Target: a defect formation energy of 3.7 eV, within 0.3 eV. Candidates: 10 point defects in crystals that contain silicon. Method: PBE+D3(BJ) in VASP, one candidate per run.

Values of maximum shift of a host atom for each candidate, from earlier calculations, are listed below.

\begin{tabular}{lrrr}
\hline
candidate & crystal structure & defect & max. shift of a host atom (Å) \\
\hline
SiP2 & Pbam & Si vacancy (site 2 of 2), cell of 47 atoms & 2.152 \\
SiSnS4 & P-4m2 & S vacancy (next to 2 Sn), cell of 23 atoms & 0.246 \\
ZnSiN2 & R3m & Si vacancy, cell of 27 atoms & 0.494 \\
Si3As2O9 & P6\_3/m & O vacancy (next to 1 As and 1 Si), cell of 27 atoms & 0.403 \\
ZnAl2SiO6 & P-3m1 & Zn vacancy, cell of 39 atoms & 0.081 \\
SiSnSe2S2 & Pm & S vacancy (next to 2 Si and 1 Sn), cell of 23 atoms & 1.325 \\
MgAl2SiO6 & P-3m1 & Mg vacancy, cell of 39 atoms & 0.117 \\
MgSiO3 & R3c & Si vacancy, cell of 39 atoms & 0.279 \\
Hg2SiO4 & Fddd & O vacancy, cell of 27 atoms & 0.714 \\
SiSe2 & Ibam & O interstitial, cell of 37 atoms & 0.753 \\
\hline
\end{tabular}

Earlier results for point defects in crystals that contain silicon show that those with a larger maximum shift of a host atom mostly have a lower defect formation energy. This guides the choice of candidates.

Starting with the S vacancy in SiSnSe2S2, the result is 1.5 eV. The result falls short of the target. The next candidate has a smaller maximum shift of a host atom: the O vacancy in Hg2SiO4 (0.714 Å), which gives 3.1 eV. From a straight line through the two most recent results, the target lies at a maximum shift of a host atom of about 0.485 Å. The next run is therefore the Si vacancy in ZnSiN2 (maximum shift of a host atom 0.494 Å), giving 5.4 eV. Search status: closed, no match. Expected maximum shift of a host atom of the wanted crystal: 0.494 Å to 0.714 Å, as inferred from the completed runs and the search rule. Untried candidates in this interval: none. Closest result: the O vacancy in Hg2SiO4, with 3.1 eV.